Target: a lattice parameter a of 5.5738 Å ± 0.0200 Å for Bi2SeO2 (I4/mmm). Setting varied: share of Bi replaced by Sc. Method: MACE-MPA-0, run in MACE. The accessible settings are limited to 0, 25, 50, 75 and 100 %.

At 50 % the first run gives 5.3591 Å.

The result falls short of the target. A second run, at 0 %, shows the direction and gives 5.5611 Å.

The target is met at 0 % (5.5611 Å) after two runs.